Which biaxial strain in the (001) plane gives FeNi3 (Cu3Au type) the volume per atom we want?

Calculations with SevenNet-l3i5, run in SevenNet, are used here to find the biaxial strain in the (001) plane that brings the volume per atom of FeNi3 (Cu3Au type) to 11.297 Å³ within 0.010 Å³. The calculations can only be run at a fixed set of settings: 0, +1, +2 and +3 %.

The first run, at 0 %, gives 11.071 Å³. The result so far is too low, and physics points the way: stretching a crystal usually gives it more volume. Moving accordingly to +1 % gives 11.154 Å³. The last two points, joined by a straight line, suggest about +2.7 %. Taking the nearest setting, +3 %, the result is 11.301 Å³. With that, the target of 11.297 Å³ is met within the tolerance after three runs.